**Searching crystals that contain carbon for a wanted volume per atom**

Here we ask which of 12 crystals that contain carbon comes within 0.30 Å³ of a volume per atom of 9.41 Å³. Calculations with PBE in the unnamed code are run for one candidate after another.

For every candidate, the mean atomic mass is known in advance and listed below.

```
candidate,mean atomic mass (u)
Si4C3 (P3m1),21.2
Co3C2 (P-3m1),40.2
SnC2 (P6_3/mmc),47.6
P4C (I-4),27.2
AgPtC2N2 (Immm),59.2
B3C2 (R-3m),11.3
Hf5C3 (P6/mmm),116.1
HfC5 (P4/mmm),39.8
SiC3 (R-3m),16.0
Na2C3 (R-3m),16.4
SnC2 (R-3m),47.6
AlC (P6_3/mmc),19.5
```

Earlier results for crystals that contain carbon show that those with a higher mean atomic mass mostly have a larger volume per atom as well. We use this to guide the choice among the candidates.

The search opens with Si4C3, whose calculated volume per atom is 11.45 Å³. We are too high, which points to a crystal with a lower mean atomic mass. With 11.3 u, B3C2 fits, and it gives 9.38 Å³. That makes this crystal the one we wanted, and the search is done.